This search runs through 14 films with (001) faces that contain iron, one calculation at a time, until one has a net spin moment per atom of 2.487 μB, within 0.080 μB. All calculations use PBE in VASP. The crystal structures used here had been relaxed beforehand with a different method, PBEsol.

The starting point is the density of states near the Fermi level of each candidate, which earlier calculations have already supplied:

| candidate | crystal structure | film | DOS within 0.2 eV of the Fermi level (states/eV per atom) |
|---|---|---|---|
| MgFe2O3(001) | I4/mmm | 19.3 Å | 0.5 |
| FeF2(001) | rutile | 4.2 Å | 0.7 |
| CrFe2MoSi4(001) | – | 9 Å, Cr at the surface | 0.7 |
| FeB(001) | Pnma | 4.0 Å | 0.4 |
| FeCo(001) | – | 8 Å, Fe at the surface | 0.8 |
| FeCo2Pt(001) | – | 9 Å, Fe at the surface | 0.9 |
| FeCo2Ru(001) | – | 8 Å, Ru at the surface | 1.0 |
| Fe7Mo2(001) | – | 13 Å, Mo at the surface | 1.0 |
| Fe(001) | bcc | 10.1 Å | 1.2 |
| FeCo3(001) | – | 14 Å, Fe at the surface | 1.2 |
| TaFe2MoSi4(001) | – | 9 Å, Ta at the surface | 0.7 |
| FeCo2(001) | I4/mmm | 21.3 Å | 1.0 |
| FeOsMoB4(001) | – | 12 Å, Os at the surface | 0.5 |
| Ta2Fe7(001) | – | 13 Å, Ta at the surface | 1.0 |

In earlier results for films with (001) faces that contain iron, the density of states near the Fermi level and the net spin moment per atom have mostly risen together, so that a higher density of states near the Fermi level meant a larger net spin moment per atom. The search follows this trend. For FeCo2Pt(001), tried first, the net spin moment per atom is 1.690 μB. The result is below the target. Turning to a crystal with a higher density of states near the Fermi level, we pick Fe(001) (1.2 states/eV per atom) and get 2.434 μB. The value now falls within the accepted range around the target, so this is the crystal the search was after.